**Which value of the pressure gives Al2SbAs (P4/mmm) the wanted maximum zone-centre phonon frequency without LO shift**

This section finds the pressure that gives Al2SbAs (P4/mmm) a maximum zone-centre phonon frequency without LO shift of 301 cm⁻¹, within 1 cm⁻¹. All runs used LDA as implemented in CP2K 2026.2. Only 0, 1, 2 and 4 GPa are available as settings for the runs.

Starting at 0 GPa, we obtain 273 cm⁻¹. The result of the first run was too low. That run used a setting at the end of the range, so only one side was left to search. With 1 GPa, the value was 280 cm⁻¹. The linear estimate is 4.0 GPa. The nearest setting we can use is 4 GPa. It gives 301 cm⁻¹. The search stops here, since the result matches 301 cm⁻¹ within the tolerance.